Finding the pressure that gives LiF (rock salt) a chosen band gap

For LiF (rock salt), the question is at which pressure the band gap reaches 10.7 eV, within 0.1 eV. Calculations with PBE in Quantum ESPRESSO 7.5 answer it one run at a time. The calculations can only be carried out at a fixed set of settings, namely 0, 5, 10, 15 and 20 GPa.

We begin at 0 GPa, which gives 8.8 eV. The first run already used a setting at one end of the available range, and its result came out too low. That leaves only settings on one side to try, so the next run uses 5 GPa. It gives 9.4 eV. Following a straight line through the latest two runs leads to roughly 15.8 GPa. At 15 GPa, the closest setting, the value is 10.3 eV. Drawing a straight line through the two most recent results points to about 19.4 GPa. We take the closest setting, 20 GPa, and get 10.7 eV. The target of 10.7 eV has now been reached closely enough, and the search finishes after four runs.